Screening crystals that contain sodium for a target value of the mean nearest-neighbour distance

From 12 crystals that contain sodium, a crystal is to be identified whose mean nearest-neighbour distance is 3.15 Å, within 0.05 Å. The mean nearest-neighbour distance is obtained one candidate at a time from PET-OMAD-S calculations in UPET. The following table gives the mean atomic mass of all candidates, as known beforehand.

| candidate | structure | mean atomic mass (u) |
|---|---|---|
| Na2Te | antifluorite | 57.86 |
| K2NaScF6 | Fm-3m | 26.01 |
| Na3PSe3 | P2_13 | 48.12 |
| NaLiLa2Se4 | P4/mmm | 77.95 |
| Na2MgPb | P6_3/mmc | 69.37 |
| NaLi3H8N4 | I-4 | 6.74 |
| Na2HgSI | P4/mmm | 81.11 |
| Na2CrO4 | Cmcm | 23.14 |
| Na2Li4HgPb | P4/mmm | 60.19 |
| K4Na4Si3GeAs8 | C2 | 50.23 |
| Na6SiTe | Pmmm | 36.70 |
| CsKNaYCl6 | F-43m | 49.66 |

The choice is guided by earlier results for crystals that contain sodium: where the mean atomic mass is higher, the mean nearest-neighbour distance is mostly larger as well. For K2NaScF6, the first candidate, the calculation gives 2.23 Å. Since the value is too low, a candidate with a higher mean atomic mass is chosen, namely Na2Li4HgPb (60.19 u). The calculation gives 2.97 Å. The last two results suggest, by a linear estimate, a mean atomic mass of about 68.50 u. Na2MgPb is closest among those left, at 69.37 u. It yields 3.13 Å. The result matches the target of 3.15 Å within the tolerance, so this crystal is the one looked for, found after three runs.